Task: find the thickness of a film with (110) faces that gave BaSe (rock salt) a minimum direct gap of 2.89 eV, to within 0.04 eV. The calculations were done with HSE06@PBE in GPAW. We took the crystal structures as previously relaxed with PBE. Runs could be carried out only at 4.7, 9.4, 14.1 and 18.9 Å, so the search was restricted to these settings.

The search started with a run at 18.9 Å, which gave 2.53 eV. With the first run at the end of the available range and its result too low, every remaining candidate lay on one side. We took 14.1 Å next and obtained 2.67 eV. That step moved in the right direction but fell short, so we went on to 4.7 Å and obtained 3.24 eV. With the target between the values at 4.7 Å and 14.1 Å, the next setting was 9.4 Å, in between. It gave 2.89 eV. With the result inside the tolerance around the target of 2.89 eV, the search finished after four runs.